**Finding the biaxial strain in the (100) plane that gives ZrSiO4 (I4_1/a) a chosen mean nearest-neighbour distance**

We look for the biaxial strain in the (100) plane at which the mean nearest-neighbour distance of ZrSiO4 (I4_1/a) reaches 1.727 Å, within 0.001 Å, using rigid-ion Morse in LAMMPS 22 Jul 2025. We can run at -2, -1, 0, +1 and +2 % only.

Starting at 0 %, the calculation yields 1.725 Å.

So far the result is too low. Given that stretching a crystal usually moves its atoms apart, +1 % is the natural next step, and it gives 1.727 Å. This lies within the tolerance of the target, so the search ends after two runs.